Which of 15 crystals that contain hafnium has a density of 12.20 g/cm³, within 0.30 g/cm³? To answer this, candidates are calculated one after another using PBEsol in the unnamed code. For each candidate, the mean atomic mass is available in advance, as follows.

| candidate | structure | mean atomic mass (u) |
|---|---|---|
| HfCr2 | P6_3/mmc | 94.16 |
| Hf3TaC4 | P4/mmm | 95.56 |
| HfAg2PbO4 | P-3m1 | 83.18 |
| Hf2GeSn | R3m | 137.08 |
| ZrHfCo4Si4 | Cmmm | 61.78 |
| Hf2NbMo3N6 | P-62m | 68.48 |
| HfSiN2O | Cc | 50.12 |
| HfTi3CN3 | R3m | 47.02 |
| HfTaNb2N4 | P-6m2 | 75.16 |
| ZrHfCo4Si4 | C2/m | 61.78 |
| ZrHfMo2O8 | C222 | 49.13 |
| Hf3Ta3BC5 | Cm | 95.77 |
| HfSnPb2O6 | P4/mmm | 80.76 |
| HfTiPC | P4/mmm | 67.34 |
| Hf4PdPt3Ge4 | P-43m | 141.34 |

For crystals that contain hafnium, previous results indicate that the density is mostly higher where the mean atomic mass is higher, and the search makes use of this.

The search starts with HfSiN2O, which gives 5.51 g/cm³. With the value below the target, a candidate with a higher mean atomic mass is needed, and Hf2GeSn (137.08 u) gives 10.44 g/cm³. The value falls short of the target, so the next candidate should have a higher mean atomic mass. Hf4PdPt3Ge4, at 141.34 u, gives 12.41 g/cm³. This crystal is therefore the one being looked for.